### Finding the share of In replaced by Al that gives GaInO3 (P6_3/mmc) a chosen mean nearest-neighbour distance

We asked at which share of In replaced by Al the mean nearest-neighbour distance of GaInO3 (P6_3/mmc) reaches 1.9659 Å, to within 0.0040 Å, and answered this with MACE-MPA-0 calculations in MACE. The setting can take only the values 0, 25, 50, 75 and 100 %, and no other values were available for the calculations.

We started at 0 %, which gives 2.0163 Å. Because the first run was made at an extreme setting and its value came out too high, the search can move in one direction only. With 25 %, the result is 1.9984 Å.

A straight line through the last two runs reaches the target at about 70 %. The nearest available setting is 75 %, which gives 1.9651 Å. This is within the tolerance, so the search is complete.